The ionisation energy of films with (10-10) faces compared with a target value

Among 11 films with (10-10) faces, the question is which has an ionisation energy of 7.7 eV, within 0.1 eV. To answer it, candidates are calculated in turn with HSE06@PBE in GPAW 26.7.0. All structures were first relaxed with PBE. Only then were the listed properties calculated, with a different method. For each candidate, the band gap is already known from previous calculations:

```
candidate        crystal structure                     film  band gap (eV)
MgZn5O6(10-10)                P31m                   14.8 Å            3.0
SiGe(10-10)                   R-3m          6.9 Å, H-capped            2.2
MgCd2Se3(10-10)             P6_3mc                    7.5 Å            2.4
AlSb(10-10)               wurtzite                   15.2 Å            1.5
GaAs(10-10)               wurtzite                   14.1 Å            1.2
Li4BrCl3(10-10)                  –  14 Å, Br at the surface            5.9
AlN(10-10)                P6_3/mmc                    8.6 Å            2.9
InP(10-10)                wurtzite                    3.6 Å            2.3
SiC(10-10)                wurtzite         16.1 Å, H-capped            3.5
HgTe(10-10)                 P3_121                   14.9 Å            1.4
Si5PbC6(10-10)                P31m                   14.4 Å            2.4
```

For films with (10-10) faces, previous results suggest a simple guide: where the band gap is larger, the ionisation energy is mostly higher as well. The candidates are picked with this in mind.

We begin with SiGe(10-10). Its ionisation energy comes out as 5.3 eV. The value is too low. A larger band gap should help, so Li4BrCl3(10-10) (5.9 eV) is next. Its result is 7.7 eV. The search ends with this crystal, after two runs.